At which biaxial strain in the (001) plane does the in-plane stress of Al6CoPtRu4 (P4/mmm) reach 1.43 GPa, to within 0.30 GPa? Calculations with PET-OMat-S in UPET 0.3.1 answer this. Calculations are limited to -1, -0.5, +0.5 and +1 %.

First run at -1 %: the result is -3.06 GPa. The value so far is too low. Since more stretching needs more tensile stress, the next setting is -0.5 %, on the side this points to. It gives -1.53 GPa. A straight line through the two latest points meets the target at roughly +0.47 %. Next is +0.5 %, the nearest available, giving 1.52 GPa. This is close enough, and the search ends.